Calculations with SevenNet-l3i5, performed in SevenNet, are used to determine the biaxial strain in the (001) plane at which the volume per atom of BN (zinc blende) equals 5.997 Å³ to within 0.010 Å³. Calculations are available only at the following settings: -2, -1, 0, +1 and +2 %.

At +2 %, the initial calculation yields 6.061 Å³.

The result up to this point is too high. Given that stretching a crystal usually gives it more volume, the setting +1 % is examined next. It gives 5.990 Å³. The result lies within the tolerance, so the search is concluded.